To determine the biaxial strain in the (111) plane that gives SrH2 (fluorite) a minimum direct gap of 2.674 eV (within 0.008 eV), I performed calculations with PBEsol in VASP. Calculations are available only at the following settings: -2.4, -1.2, 0, +1.2 and +2.4 %.

I started the search at 0 %, where the value comes out as 2.594 eV. The value is below the target, and a single run does not show which way to go. A second calculation at −1.2 % gives 2.553 eV. From the last two runs, a linear estimate puts the target at roughly +2.3 %. At +2.4 %, the nearest available setting, the result is 2.669 eV. With this result inside the tolerance, no further runs are needed. The search took three runs.

The following table gathers the runs described above in the order in which they were made.

| strain (%) | minimum direct gap (eV) |
|---|---|
| 0 | 2.594 |
| −1.2 | 2.553 |
| 2.4 | 2.669 |